I looked for a crystal among 9 crystals of two elements with an effective hole mass of 0.625 mₑ, within 0.080 mₑ, calculating the effective hole mass for one candidate at a time with r2SCAN+D3(BJ) in GPAW 26.7.0. The structures used here are those obtained from an earlier relaxation with PBE+D3(BJ).

The band gap of each candidate is known from earlier calculations and is listed below.

| candidate | structure | band gap (eV) |
|---|---|---|
| GaSe | P6_3/mmc | 1.326 |
| GaTe | P-6m2 | 0.484 |
| BrF3 | Cmc2_1 | 2.505 |
| Bi2Se3 | R-3m | 0.396 |
| GaS | P-6m2 | 1.833 |
| GaS | P6_3/mmc | 1.827 |
| BeBr2 | Ibam | 5.941 |
| GaS | R3m | 1.806 |
| Bi2Te3 | R-3m | 0.456 |

Among crystals of two elements, a larger band gap has mostly gone with a larger effective hole mass in earlier results, and I chose candidates accordingly.

For the first candidate, BeBr2, the calculation gives 2.493 mₑ.

The value is above the target. Moving to a smaller band gap, I calculated GaS (P-6m2), whose band gap is 1.833 eV, and found 0.423 mₑ.

The last two results, joined by a straight line, point to a band gap of about 2.234 eV. Among those left, BrF3 is closest, at 2.505 eV. It yields 2.090 mₑ.

The closest value I obtained was 0.423 mₑ, for GaS (P-6m2). Taken together with the rule used to guide the search, the results so far place the band gap of the wanted crystal between 1.833 eV and 2.505 eV. Because none of the remaining untried candidates lies in that window, the search ends here without a match.